The task is to find, among 12 crystals of 5 elements, one with an effective electron mass of 0.572 mₑ (within 0.010 mₑ). Candidates are calculated one by one using PBEsol in VASP. Here is the minimum direct gap of each candidate, from earlier calculations.

| candidate | structure | minimum direct gap (eV) |
|---|---|---|
| Y4AlGaIn4N10 | Pm | 1.6 |
| Rb2ZnSeSO6 | R-3m | 4.0 |
| SrZrSnPbO6 | I-4 | 3.3 |
| MgZnAl3GaO8 | R3m | 3.9 |
| BaSrZrPbO6 | Pmmm | 2.0 |
| Na6Te2ClO8F | Fm-3m | 2.8 |
| Ba2SrSi6N2O12 | P3 | 4.9 |
| Zn2AlGa2InO8 | Pm | 1.5 |
| MgAl3GaCdO8 | R3m | 3.1 |
| BaCaZrHfO6 | F-43m | 3.4 |
| BaSrCu2S2F2 | P4mm | 1.7 |
| Sc4Al2GaInN8 | P2/m | 0.8 |

In earlier results for crystals of 5 elements, the effective electron mass was mostly larger where the minimum direct gap was larger. This helps decide which candidate to try. Candidate one is BaSrZrPbO6, which gives 0.306 mₑ. Since the result is too low, we turn to Rb2ZnSeSO6, which has a larger minimum direct gap (4.0 eV). It gives 0.582 mₑ. That matches 0.572 mₑ within the tolerance, so this is our crystal.